To determine at which biaxial strain in the (001) plane the band gap of ZnCdCu4Sn2S8 (C2) comes to 0.331 eV (within 0.007 eV), we performed a series of LDA calculations with SIESTA 5.4.2. The crystal structures used in these calculations had previously been relaxed at the HSE06 level. Runs can be carried out only at -2, -1, 0, +1 and +2 %, with no intermediate settings.

At +1 %, the initial run returns 0.260 eV. This is too low, and since a single run does not show which direction to take, a second run was made at −1 %, giving 0.310 eV. According to a linear estimate from the last two runs, the target is reached at about −1.8 %. At −2 %, the closest available setting, we find 0.333 eV. The value is within the tolerance, which ends the search.